# Searching among crystals that contain cobalt for a given density

Among 10 crystals that contain cobalt, one with a density of 6.5 g/cm³, within 0.2 g/cm³, is sought. Candidates are calculated one at a time with PBEsol in VASP 6.6.1. Each candidate comes with a known mean atomic mass, listed below.

| candidate | mean atomic mass (u) |
|---|---|
| CoSn3 (Cu3Au type) | 103.8 |
| FeCo3 (P4/mmm) | 58.2 |
| Co2Pd (CdI2 type) | 74.8 |
| TaCo (CsCl type) | 119.9 |
| CoC (zinc blende) | 35.5 |
| CoSi (CsCl type) | 43.5 |
| CoSi2 (I4/mcm) | 38.4 |
| ScCoC (P4_2/mmc) | 38.6 |
| AlCo (rock salt) | 43.0 |
| ZnCo2 (CdI2 type) | 61.1 |

Earlier results for crystals that contain cobalt show that those with a higher mean atomic mass mostly have a higher density. This guides the choice.

For Co2Pd, the first candidate, the density is 10.4 g/cm³.

This is more than the target, which points toward a lower mean atomic mass. CoC, with 35.5 u, gives 6.4 g/cm³.

That meets the target of 6.5 g/cm³, and the search stops after two runs.